**Dependence of the change in volume per atom of Al2CoRu (Heusler) on the pressure and search for a target value**

The question addressed here is which pressure yields a change in volume per atom of -2.6 % for Al2CoRu (Heusler), within 0.3 %. It is answered by PET-OMat-S calculations in UPET. The set of settings for which runs are possible is limited to 5, 10, 15 and 20 GPa.

A first run at 15 GPa gives -6.7 %. With the value too low and the direction of change not yet known, a second setting, 10 GPa, is tried. This gives -4.8 %.

A straight line through the last two results reaches the target at about 4.2 GPa. The nearest available setting, 5 GPa, gives -2.5 %. The result therefore agrees with the target of -2.6 % within the tolerance, so no further runs were made. In total, three runs were required.